**Search of films that contain aluminium for a wanted electron affinity**

Which of these 12 films that contain aluminium has an electron affinity of 3.938 eV, give or take 0.030 eV? One candidate at a time, PBE calculations in GPAW answer that. For the structures themselves, a prior relaxation with r2SCAN was used. The table below lists the band gap of each candidate, as known from earlier calculations.

\begin{tabular}{lrrr}
\hline
candidate & crystal structure & film & band gap (eV) \\
\hline
AlN(110) & zinc blende & 6.2 Å & 2.554 \\
GaAlSb2(010) & Pmc2\_1 & 15.0 Å & 0.702 \\
AlInSbP(11-20) & R3m & 8.5 Å & 1.150 \\
Al2GaAs3(11-20) & P3m1 & 10.1 Å & 0.847 \\
AlGaInAs3(11-20) & P3m1 & 4.1 Å & 1.812 \\
AlGaBAs3(11-20) & P3m1 & 3.8 Å & 1.667 \\
Al2SbAs(110) & – & 9 Å, As at the surface & 0.922 \\
AlSb(110) & zinc blende & 8.7 Å & 0.840 \\
AlAgO2(010) & Pna2\_1 & 10.3 Å & 0.821 \\
AlGa2N3(100) & Imm2 & 9.5 Å & 2.014 \\
AlGa3P2N2(010) & Cm & 8.8 Å & 1.407 \\
AlInP2(100) & Pmn2\_1 & 8.0 Å & 1.966 \\
\hline
\end{tabular}

Among films that contain aluminium, a larger band gap mostly goes with a smaller electron affinity, at least in earlier results. That is a useful guide here.

1. For AlN(110), the first candidate, the calculation gives 3.127 eV.
2. To bring the value up, AlGa3P2N2(010) is next, as its band gap is smaller (1.407 eV). The result is 3.922 eV.

It falls within the tolerance, so the crystal has been found.